The density of ZnO2 (Pa-3) should come to 5.69 g/cm³, within 0.01 g/cm³. I searched for the biaxial strain in the (001) plane that does this, using PBEsol in the unnamed code. We can only run it at -4.5, -3, -1.5 and 0 %.

The starting point was 0 %, which gave 5.60 g/cm³.

The value is too low. From physics, stretching a crystal usually lowers its density. So the next run uses -3 %. The result is 5.78 g/cm³.

A linear estimate from the last two runs puts the target near -1.5 %. I used -1.5 %, the closest setting available. The result was 5.69 g/cm³.

This lies within the tolerance of the target. The search took three runs.